The task is to find the biaxial strain in the (0001) plane at which MoSn3S8 (R-3m) has a density of 4.13 g/cm³, within 0.01 g/cm³, using r2SCAN calculations in VASP. Runs are possible at -1.2, 0, +1.2 and +2.4 %, and at no other settings.

The search opens at 0 %, with a result of 4.21 g/cm³.

The result so far is too high, and physics points the way: stretching a crystal usually lowers its density. Moving accordingly to +1.2 % gives 4.13 g/cm³. This lands close enough to the target of 4.13 g/cm³, and the search stops there.